The question addressed was at which pressure the density of MgHgCl4 (P-4m2) attains 3.768 g/cm³, within 0.040 g/cm³. It was answered by r2SCAN+D4 calculations performed with VASP. Only the settings 0, 1, 2 and 4 GPa can be used for the runs.

The first run, at 4 GPa, gave 4.599 g/cm³. So far the result is too high. It is known that pressure raises the density. Accordingly, 1 GPa is chosen as the next setting, and 4.246 g/cm³ is obtained. The last step went in the right direction but not far enough. The next run was therefore made further on, at 0 GPa, and gave 3.785 g/cm³. The target of 3.768 g/cm³ is thus met within the tolerance, and the search is ended after three runs.